# Screening crystals of space group R3m for a target minimum direct gap

Here the question is which crystal among 13 crystals of space group R3m reaches a minimum direct gap of 2.8 eV, within 0.1 eV. We calculate the minimum direct gap candidate by candidate with RPBE in ABINIT 10.8.3. All calculations start from structures that were relaxed with PBEsol in a previous step.

For each candidate we already know the mean atomic mass, as listed below.

```
candidate  mean atomic mass (u)
GaAlN2                     31.2
Si4Ge                      37.0
InAlN2                     42.5
ScZnInO4                   41.3
SiC                        20.0
InGaZnO4                   44.8
Si3Sn                      50.7
ZnAlInO4                   38.7
AlBN2                      16.5
KNbO3                      36.0
Zn2TeSe                    84.3
Ga4AsP3                    55.8
ScAlN2                     25.0
```

For crystals of space group R3m, earlier results suggest that a higher mean atomic mass mostly goes with a smaller minimum direct gap. This trend helps us decide which candidate to try next. We start with ScZnInO4, whose minimum direct gap comes out as 2.1 eV. Too low. A crystal with a lower mean atomic mass should bring us closer, so we try GaAlN2 with 31.2 u, which gives 2.8 eV. That makes this crystal the one sought, and no further candidates need to be checked.